Among 13 crystals of space group Pa-3, we look for one whose Young's modulus is 431 GPa, allowing 20 GPa. Each candidate's Young's modulus is calculated in turn using r2SCAN in the unnamed code.

For reference, the table lists the mean nearest-neighbour distance of each candidate, taken from earlier calculations.

```
candidate  mean nearest-neighbour distance (Å)
OsS2                                    2.2840
MoP2                                    2.2969
IrO2                                    1.9969
FeS2                                    2.1882
RuTe2                                   2.6676
GeO2                                    1.9181
RuS2                                    2.2448
RuO2                                    1.9806
AlAs                                    2.4089
PtSe2                                   2.5475
PdSe2                                   2.4657
PtAs2                                   2.4470
PdTe2                                   2.7634
```

Since earlier results for crystals of space group Pa-3 show that a larger mean nearest-neighbour distance mostly comes with a lower Young's modulus, we choose the next candidate with this in mind.

The search starts with MoP2, for which the result is 27 GPa. The result is too low, so we pick GeO2, which has a smaller mean nearest-neighbour distance of 1.9181 Å. Its calculation gives 426 GPa. This is the crystal we were looking for, so the search ends here after two runs.